The task is to find the share of Ga replaced by Al at which ScGaO3 (R32) has a band gap of 6.961 eV, to within 0.030 eV, using calculations with r2SCAN0 in VASP 6.6.1. Before these calculations, all structures were relaxed with a different method, PBEsol. You are limited to the settings 0, 25, 50, 75 and 100 %, and no runs can be made at values in between.

As a starting point we take 50 %, and the result is 7.330 eV.

Because the result is too high and a single run says nothing about the direction, we add a run at 25 %. The result is 7.058 eV.

Since the last step helped but fell short, we take a further step to 0 %. The result is 6.907 eV.

At this point the search stops without success: the settings 0 % and 25 % are adjacent, their results bracket the target of 6.961 eV, and both lie outside the tolerance. The nearest result belongs to 0 % and is 6.907 eV. A straight line through the two points crosses the target near 9 %.